**Finding the strain along [1-100] under uniaxial stress that gives BN (P6_3/mmc) a wanted volume per atom**

At which strain along [1-100] under uniaxial stress does the volume per atom of BN (P6_3/mmc) reach 9.160 Å³, within 0.020 Å³? We answer this with rev-vdW-DF2 calculations in VASP. The choice is limited to -1.5, 0, +1.5 and +3 %, the only settings at which runs can be made.

We start at −1.5 % and get 8.820 Å³. The current value is too low. Since stretching a crystal usually gives it more volume, we choose +1.5 %, and the result is 9.046 Å³.

Draw a straight line through the last two results: it hits the target near +3.0 %. The nearest setting we can use is +3 %, and it gives 9.161 Å³. This is within the tolerance, so the search stops here.